A crystal with a chosen volume per atom among crystals that contain mercury

Among 11 crystals that contain mercury, we search for a volume per atom of 12.058 Å³, with a tolerance of 0.900 Å³. The volume per atom is calculated for one candidate after another, with SevenNet-l3i5 in SevenNet 0.13.0.

The table below gives the known mean atomic mass of every candidate.

| candidate | mean atomic mass (u) |
|---|---|
| Zn4Hg2TeSe5 (P3m1) | 98.76 |
| Mn4Hg2TeSe5 (P3m1) | 95.28 |
| Cs2HgPBr6 (P4/mmm) | 97.68 |
| Hg3TeSeS (P3m1) | 140.07 |
| Zn2CdHgS4 (P3m1) | 71.50 |
| Mg2Hg2SeS3 (P3m1) | 78.12 |
| CdHg3Te4 (R3m) | 153.07 |
| Cu2HgSnSe4 (I-4) | 95.28 |
| Zn2Hg2TeSe2S (R3m) | 106.19 |
| Cu2HgSiO4 (P-3m1) | 52.47 |
| Mn2Ni4HgGe (R-3m) | 77.23 |

Among crystals that contain mercury, a higher mean atomic mass mostly goes with a larger volume per atom. This is known from earlier results. It guided my choice.

The search begins with Zn2Hg2TeSe2S. Its volume per atom is 27.582 Å³. The result is above the target. The next candidate should have a lower mean atomic mass. We choose Cu2HgSiO4, at 52.47 u. It gives 12.513 Å³. That matches the target of 12.058 Å³ within the tolerance. The search ends with this crystal.